The aim is the biaxial strain in the (001) plane at which Hf2TiSiO8 (I-4m2) has a density of 6.90 g/cm³ (tolerance 0.01 g/cm³). Runs were done with LDA in VASP. There are no runs outside -1, 0, +1 and +2 %, so intermediate settings cannot be checked.

Starting at 0 % gives 6.99 g/cm³.

Current result: too high. Stretching a crystal usually lowers its density, so the correction points one way, and +1 % is the next run. It gives 6.90 g/cm³. That is within the tolerance of the target, so the search stops here after two runs.